For CaLaTi2O6 (Fm-3m), the pressure is varied until the volume per atom is within 0.02 Å³ of 11.95 Å³. The runs use PBE in the unnamed code. Results can be obtained for 0, 1.5, 3, 4.5 and 6 GPa, and for no setting in between or beyond.

The first run, at 0 GPa, gives 12.05 Å³. So far the result is too high. It is known that pressure lowers the volume per atom. This points to 3 GPa as the next setting, and it gives 11.85 Å³. A linear estimate based on the last two runs gives roughly 1.5 GPa. The next run uses 1.5 GPa, nearest to that, and yields 11.95 Å³. With this result the target of 11.95 Å³ is met within the tolerance, after three runs in total.